## Tuning the birefringence of BP (zinc blende) by biaxial strain in the (111) plane

We looked for the biaxial strain in the (111) plane at which BP (zinc blende) has a birefringence of 0.0333, to within 0.0040, using PBE in Quantum ESPRESSO. The crystal structures had been relaxed with PBEsol before these calculations. Only the settings -4.5, -3, -1.5 and 0 % were available for the runs.

Starting at 0 %, we obtained 0.0000.

After the first run at the end of the range gave too low a value, the only settings left were on one side of it. We ran -3 % next. The result was 0.0569.

Following a straight line through the last two points, the target should be reached near -1.8 %. We used -1.5 %, the nearest available setting, and obtained 0.0307.

This was within the tolerance, so the search ended after three runs.

All runs described above are listed below in the order in which they were made.

```
strain (%)  birefringence, extraordinary less ordinary index
0                                                     0.0000
-3                                                    0.0569
-1.5                                                  0.0307
```